Using pressure to adjust the lattice parameter a of K2CdHgCl6 (P4/mmm)

The question is this. At which pressure does the lattice parameter a of K2CdHgCl6 (P4/mmm) reach 5.0219 Å, within 0.0080 Å? We answer it with calculations using PBEsol in GPAW. The available settings are limited to 0, 1.5, 3 and 4.5 GPa. Other settings cannot be computed.

At 0 GPa, the starting point, the value comes out as 5.1829 Å. Here the result is too high. Since pressure usually shortens the lattice parameters, we can tell where to look rather than guess. The next run uses 1.5 GPa, and it yields 5.1181 Å. The change helped, yet the target is still ahead. The next run, at 3 GPa, yields 5.0636 Å. Following the straight line through the last two runs leads to about 4.1 GPa. So the next run is at 4.5 GPa, which yields 5.0164 Å. The result lies within the tolerance, so no further runs are needed.